# Setting the ionisation energy of MoS2 (P6_3/mmc) by adjusting the number of layers

Using rev-vdW-DF2 as run in VASP, calculations are performed for MoS2 (P6_3/mmc) at several values of the number of layers until its ionisation energy lies within 0.020 eV of 5.609 eV. The calculations are possible at the settings 1, 2, 3 and 5 layers and at no others.

As a starting point, a run at 1 layer yields 6.140 eV.

The search began at one of the two extreme settings, and the value obtained there was too high. This leaves only the settings on a single side as options, and 3 layers was run next. It gave 5.600 eV.

This is close enough to the target to end the search, which took two runs in total.